The question is which of 9 crystals that contain arsenic has an effective hole mass of 0.31 mₑ, within 0.01 mₑ. The effective hole mass is calculated with MS2 in GPAW 26.7.0, one candidate at a time. Each crystal structure was first relaxed with PBEsol. The present values were calculated afterwards. Input data: the band gap of each candidate, from earlier calculations.

```json
[
  {"candidate": "Al4SbAs2P (Pm)", "band gap (eV)": 1.3},
  {"candidate": "Al6GaBAs8 (P3m1)", "band gap (eV)": 0.6},
  {"candidate": "Al2GaInSbAsP2 (Pm)", "band gap (eV)": 0.7},
  {"candidate": "AlBBiAs (R3m)", "band gap (eV)": 0.6},
  {"candidate": "NaAsSe2 (Cm)", "band gap (eV)": 0.8},
  {"candidate": "Al8As5P3 (Pm)", "band gap (eV)": 1.7},
  {"candidate": "Ga3AsP2 (Cm)", "band gap (eV)": 1.5},
  {"candidate": "Al2AsP (R3m)", "band gap (eV)": 1.7},
  {"candidate": "Al5InAs6 (P3m1)", "band gap (eV)": 1.2}
]
```

Earlier results cover crystals that contain arsenic. Within this group, the effective hole mass is mostly larger when the band gap is larger. This trend guides the next choice. Al2GaInSbAsP2 is calculated first. It gives 0.23 mₑ. Too low. The next pick is Al5InAs6, whose band gap is larger, at 1.2 eV. It gives 0.29 mₑ. By a straight line through the last two points, the target needs a band gap of about 1.4 eV. Of the remaining crystals, Al4SbAs2P is closest with 1.3 eV. It yields 0.32 mₑ. This crystal matches the target of 0.31 mₑ. The search is complete after three runs.